# Selecting from crystals of space group Cm by band gap

Which of 14 crystals of space group Cm has a band gap of 4.43 eV, to within 0.07 eV? We calculate the band gap with LDA in GPAW, one candidate at a time. The crystal structures used here had been relaxed beforehand with PBE.

We start from the mean atomic mass of the candidates, known in advance and given in the following table.

| candidate | mean atomic mass (u) |
|---|---|
| Al2Ga2As3N | 54 |
| Si4SN4O | 22 |
| Al3SbAs2 | 59 |
| Al4Sb2AsP | 57 |
| HfGeSn2O8 | 51 |
| Ga5InSb3AsP2 | 80 |
| ZnCd4HgS6 | 76 |
| HfTaNbN3 | 82 |
| Sc2Ga3InN6 | 41 |
| Ga2In3As2P3 | 73 |
| YSc3Al2N6 | 30 |
| ScAlGa6In4N12 | 47 |
| Al5InP6 | 36 |
| GaInN2 | 53 |

A useful guide comes from earlier results for crystals of space group Cm. Those with a higher mean atomic mass mostly have a smaller band gap, so we pick candidates with this in mind.

The search opens with Ga5InSb3AsP2. Its band gap is 0.00 eV. Too low, then, and so the next candidate should have a lower mean atomic mass. We take Si4SN4O (22 u) and find 4.46 eV. The search is finished, since this crystal comes close enough to 4.43 eV. It took two runs.